We search 15 crystals that contain oxygen for a band gap of 4.2 eV, within 0.2 eV, using HSE06@PBE calculations in GPAW 26.7.0, one candidate after another. The crystal structures were relaxed beforehand with LDA, a different method from the one used for these values.

Below, the known mean atomic mass of each candidate is listed:

<table>
<tr><th>candidate</th><th>mean atomic mass (u)</th></tr>
<tr><td>KNO3 (Pmmn)</td><td>20.22</td></tr>
<tr><td>RbKPb2O3 (R-3m)</td><td>83.85</td></tr>
<tr><td>AlGaP2O8 (C2)</td><td>23.89</td></tr>
<tr><td>SnO2 (P4_2/mnm)</td><td>50.24</td></tr>
<tr><td>In2Si2O7 (C2/m)</td><td>36.16</td></tr>
<tr><td>La2Si3O9 (P6_3/m)</td><td>36.15</td></tr>
<tr><td>Li2Si2O5 (Ccc2)</td><td>16.67</td></tr>
<tr><td>KNO3 (Pnma)</td><td>20.22</td></tr>
<tr><td>SnSiO4 (Cmmm)</td><td>35.13</td></tr>
<tr><td>MgO2 (Pa-3)</td><td>18.77</td></tr>
<tr><td>HfO2 (P4_2/nmc)</td><td>70.16</td></tr>
<tr><td>GaPO4 (C222_1)</td><td>27.45</td></tr>
<tr><td>CaO (rock salt)</td><td>28.04</td></tr>
<tr><td>In2Si3O9 (P6_3/mcm)</td><td>32.71</td></tr>
<tr><td>MgZnCdO3 (Cm)</td><td>41.68</td></tr>
</table>

In earlier results for crystals that contain oxygen, crystals with a higher mean atomic mass mostly show a smaller band gap. That is the rule used here to select candidates.

As a first candidate, KNO3 (Pnma) gives 5.0 eV. That is too high, so the next candidate should have a higher mean atomic mass: CaO, with 28.04 u. It gives 5.6 eV. Against the rule of thumb, CaO takes the result further from the target. Clearly mean atomic mass is not the only factor, and the search continues. With the value above the target, MgZnCdO3 is chosen for its higher mean atomic mass of 41.68 u. It yields 2.4 eV. The last two results, joined by a straight line, point to a mean atomic mass of about 34.01 u. Of those left, SnSiO4 with 35.13 u is nearest. It yields 4.3 eV. The search among the candidates therefore ends with this crystal, whose result lies within the tolerance.